Matching the maximum zone-centre phonon frequency without LO shift of NbN (WC type) to a target through the shear strain between [11-20] and [0001]

We searched for the shear strain between [11-20] and [0001] that brings the maximum zone-centre phonon frequency without LO shift of NbN (WC type) to 563.3 cm⁻¹ within 2.0 cm⁻¹, using SOGGA in VASP 6.6.1. Runs are available only at 0, +1.2, +2.4 and +3.6 %.

At 0 %, the starting value is 557.3 cm⁻¹. Since the first run was already at an end of the range and came out too low, all remaining settings lie on one side. +2.4 % is next and gives 576.2 cm⁻¹.

A linear estimate from the last two runs puts the target at about +0.8 %, so we run the closest setting, +1.2 %, and get 564.1 cm⁻¹. This lies close enough to the target of 563.3 cm⁻¹, and the search is complete after three runs.